Out of 13 crystals that contain germanium, I want one whose band gap comes to 6.788 eV within 0.200 eV. The calculations use HSE06@PBE in GPAW 26.7.0, and I do them for one candidate at a time. Structural relaxation was done separately, with r2SCAN, before the calculations reported here.

The table below gives the known mean atomic mass of each candidate.

| candidate | mean atomic mass (u) |
|---|---|
| Zr3GeO8 (Pmmm) | 39.52 |
| SiGe7 (Cm) | 67.06 |
| Si3GeO8 (Fmm2) | 23.74 |
| GeSnTe2 (Cm) | 111.63 |
| Mg3ZnSi2Ge2O12 (P1) | 26.59 |
| ZrGe5N8 (R-3m) | 40.46 |
| LuYSiGeO7 (P1) | 43.33 |
| Cd4SiGeO8 (P2/m) | 48.45 |
| Si4GeSn (C222_1) | 50.61 |
| CdGeAs2 (I-42d) | 83.72 |
| Ge2SiN4 (Cc) | 32.77 |
| SiGe2Sn3N8 (Pm) | 45.82 |
| SiGe2SnO8 (C2/c) | 35.00 |

Earlier results for crystals that contain germanium show that those with a higher mean atomic mass mostly have a smaller band gap. This relation guides the choice among the candidates. The first calculation, for SiGe7, gives a band gap of 0.818 eV. Since the result is below the target, I picked a crystal with a lower mean atomic mass: Mg3ZnSi2Ge2O12, at 26.59 u. It gives 5.089 eV. Below the target, so next comes Si3GeO8, whose mean atomic mass is lower at 23.74 u. It gives 6.715 eV. This crystal meets the criterion, so I stopped after three runs.